Worked example: searching crystals of space group C2/m for a given formation energy

Problem: which of 8 crystals of space group C2/m has a formation energy of −0.474 eV/atom, within 0.080 eV/atom? The formation energy is calculated for one candidate at a time with PBEsol in Quantum ESPRESSO.

Earlier calculations give the following values of volume per atom for the candidates.

| candidate | volume per atom (Å³) |
|---|---|
| Zr2TiSiO8 | 10.9 |
| Mg2SiGeO6 | 8.7 |
| MgVS2 | 16.0 |
| Li5In3O4 | 13.3 |
| La2YCu3O6 | 16.8 |
| Pb2TeS | 29.4 |
| Fe5Co2 | 11.0 |
| Zr4ZnPt | 19.5 |

Here we rely on earlier results for crystals of space group C2/m, in which a larger volume per atom mostly goes together with a higher formation energy. Starting with La2YCu3O6, the calculation gives a formation energy of −2.352 eV/atom. As the value falls short of the target, the next candidate should have a larger volume per atom. This is Pb2TeS, at 29.4 Å³, which gives −0.431 eV/atom. This is the crystal we were looking for, so the search ends.